The task is to find the biaxial strain in the (001) plane at which Ba2SnO4 (I4/mmm) has a band gap of 2.930 eV, within 0.010 eV. Calculations with PBEsol, run in VASP, provide the answer. The available runs cover -1.6, -0.8, 0, +0.8 and +1.6 % and nothing in between.

The search opens at +1.6 %, where the result is 2.659 eV. With the first run at an extreme setting already falling short, the search can move in one direction only. It continues with +0.8 % and obtains 2.721 eV. Treating the change between the last two runs as linear, we expect the target near -1.90 %. The run at -1.6 %, the nearest available, gives 2.924 eV. The value meets the target of 2.930 eV within the tolerance. The search is complete after three runs.